At which pressure does the mean nearest-neighbour distance of LuScAl2O6 (Pmma) come to 1.9237 Å, within 0.0009 Å? Calculations with PBE in VASP answer this. Results are available for 0, 2, 4 and 6 GPa, and nowhere in between.

At 0 GPa, the starting run gives 1.9422 Å.

So far the result is too high, and pressure usually brings the atoms closer together. This points to 4 GPa as the next setting. It gives 1.9295 Å.

The last two runs, joined by a straight line, point to about 5.8 GPa. The nearest setting available is 6 GPa, and it gives 1.9235 Å.

With the target of 1.9237 Å met within the tolerance, the search ends.